Selecting one of the crystals that contain potassium by its band gap

I want to find which of the 14 crystals that contain potassium reaches a band gap of 5.933 eV, within 0.200 eV. To answer this I calculate one candidate at a time with HSE06 in VASP. Structural relaxation was done separately, with r2SCAN, before the calculations reported here.

The mean atomic mass is already known for every candidate and is listed below.

```
candidate          mean atomic mass (u)
KHf2InO6 (P4/mmm)                  60.7
K3NaFeCl6 (R-3m)                   37.2
RbKInCuCl6 (R-3m)                  51.6
K2LiLuCl6 (R-3m)                   47.3
KLaHf2O6 (I-42m)                   63.1
K3NaTe2O6 (P-3)                    41.0
KScZr2O6 (Amm2)                    36.2
KScHf2O6 (Pmm2)                    53.7
KBiS2 (R-3m)                       78.0
KScSiO4 (P6_3)                     25.2
K2SnBr6 (Fm-3m)                    75.1
K2SnF6 (Fm-3m)                     34.5
KZn4As3 (P4/mmm)                   65.7
KNbO3 (P4mm)                       36.0
```

Earlier results for crystals that contain potassium show that those with a higher mean atomic mass mostly have a smaller band gap. This relation guides the choice among the candidates.

1. First run: RbKInCuCl6, giving 1.220 eV.
2. Below the target, so next comes KScSiO4, whose mean atomic mass is lower at 25.2 u. It gives 5.867 eV.

That matches the target of 5.933 eV, and the search ends after two runs.